**Finding the biaxial strain in the (001) plane at which AlBAs2 (P-4m2) has the desired elastic constant C33**

Calculations with PBEsol, run in Quantum ESPRESSO 7.5, are used to find the biaxial strain in the (001) plane that gives AlBAs2 (P-4m2) an elastic constant C33 of 178.14 GPa within 2.00 GPa. Calculations are possible at -1, 0, +1 and +2 % and at no other settings.

The initial run at 0 % gives a value of 188.62 GPa.

Since the result lies above the target and the direction is not yet known, a second run is made at +1 %, giving 177.90 GPa.

This agrees with the target of 178.14 GPa within the tolerance. The search stops.